### Matching a required effective electron mass within crystals that contain oxygen

We search 9 crystals that contain oxygen for one with an effective electron mass of 2.0 mₑ to within 0.1 mₑ, computing each candidate in turn with PBEsol in Quantum ESPRESSO 7.5. Prior relaxation of the structures used r2SCAN.

The candidates and their band gap, as obtained in earlier calculations, are:

| candidate | band gap (eV) |
|---|---|
| SrCaC2O6 (Pmc2_1) | 4.79 |
| Sr2CaMgC4O12 (Pm) | 4.50 |
| In2SiGeO7 (Cm) | 2.46 |
| Al3InO6 (Pm) | 1.73 |
| BaSn2PbO6 (P4/mmm) | 1.02 |
| BaSrHf2O6 (I-42m) | 3.92 |
| Sc3InO6 (Pm) | 2.74 |
| SnSiO4 (Pc) | 2.66 |
| SrMgC2O6 (Pmc2_1) | 4.30 |

Prior data on crystals that contain oxygen link a larger band gap with a larger effective electron mass in most cases. This relation directs the search. For Al3InO6, the first candidate, the effective electron mass comes out as 0.3 mₑ. To raise the result, the search moves to a larger band gap with Sr2CaMgC4O12 (4.50 eV), which gives 2.0 mₑ. The search concludes with this crystal, which matches the target.